**Determination of the strain along [001] under uniaxial stress required for a target volume per atom in ZnSe (zinc blende)**

The strain along [001] under uniaxial stress at which the volume per atom of ZnSe (zinc blende) reaches 23.682 Å³, within 0.010 Å³, was determined from PBE calculations performed with CP2K 2026.2. Only the settings -2, -1, 0, +1 and +2 % could be sampled in the calculations.

The search was started at +1 %, where 23.871 Å³ was found.

The value obtained so far was too high. Since stretching a crystal usually gives it more volume, the search moved to 0 %, which gave 23.805 Å³.

A linear estimate from the previous two runs suggests -1.9 %. Accordingly, -2 % was chosen as the nearest available setting, yielding 23.676 Å³.

The target of 23.682 Å³ is thus met within the tolerance, and the search was concluded after three runs.